Candidate by candidate, MACE-MPA-0 calculations in MACE test 12 crystals of space group Fm-3m for an elastic constant C11 within 10.00 GPa of 159.43 GPa.

The following table collects the formation energy of each candidate, as known from earlier calculations.

| candidate | formation energy (eV/atom) |
|---|---|
| Ca2FeH6 | -0.604 |
| Ca2LiReO6 | -2.378 |
| Sr2LiReO6 | -2.482 |
| NaGa3 | -0.029 |
| Ba2TiPbO6 | -2.520 |
| NaScZr2O6 | -2.777 |
| Li6NiCl8 | -1.671 |
| Sr2TiReO6 | -2.738 |
| Ba2LiReO6 | -2.473 |
| Mg7V | 0.170 |
| KLaTi2O6 | -3.147 |
| LaYAl2O6 | -3.397 |

Among crystals of space group Fm-3m, a higher formation energy mostly goes with a lower elastic constant C11, according to earlier results. The search uses this to pick its next candidate. Ba2TiPbO6 goes first, with an elastic constant C11 of 226.84 GPa. That is too high, so we pick a crystal with a higher formation energy: Li6NiCl8, with -1.671 eV/atom. It gives 51.96 GPa. A linear estimate from the last two results points to a formation energy near -2.193 eV/atom. The closest candidate left is Ca2LiReO6, at -2.378 eV/atom, which yields 154.94 GPa. That matches the target of 159.43 GPa, and the search ends after three runs.